This entry follows a search among 12 crystals that contain oxygen for a mean nearest-neighbour distance of 3.0241 Å, to within 0.0200 Å. Each candidate was calculated in turn with SevenNet-0+D3(BJ) in SevenNet 0.13.0.

The mean atomic mass of every candidate is already known and is listed below.

| candidate | mean atomic mass (u) |
|---|---|
| Cs3Rb3Br2O2 (Fmmm) | 84.7 |
| ZrHfTi2O8 (Cmm2) | 41.1 |
| YNbO4 (P2/c) | 41.0 |
| Mg2SiO4 (spinel) | 20.1 |
| Ba3ZrTi2O9 (P-3m1) | 49.5 |
| MgZn2O3 (P3m1) | 33.8 |
| Hf2TiSiO8 (Pm) | 46.7 |
| In3BiO6 (R3) | 64.9 |
| MgZn4CdO6 (C2) | 41.2 |
| TiSiO4 (F222) | 23.3 |
| MgNb2O6 (P2_1/c) | 34.0 |
| MgZnO2 (P3m1) | 30.4 |

Among crystals that contain oxygen, a higher mean atomic mass has mostly gone with a larger mean nearest-neighbour distance in earlier results, and the search uses this.

The search begins with MgNb2O6, which gives 1.9297 Å. Below the target, so the search turns to a higher mean atomic mass. For Cs3Rb3Br2O2, with a mean atomic mass of 84.7 u, the result is 3.0291 Å. So this is the crystal we were after, and no further candidates need checking.